At which biaxial strain in the (001) plane does the density of Bi2SeO2 (I4/mmm) reach 9.325 g/cm³, within 0.020 g/cm³? Calculations with PET-OMAD-S in UPET should answer this. Only a fixed set of settings can be run here: 0, +0.75, +1.5 and +2.25 %.

We start at 0 % and get 9.659 g/cm³. We are too high at the moment. Since stretching a crystal usually lowers its density, +1.5 % is the sensible next step. It comes out at 9.411 g/cm³.

The last two runs, joined by a straight line, point to about +2.02 %. So the next run is at +2.25 %, the nearest setting available, and it gives 9.332 g/cm³. Good enough. The search is finished.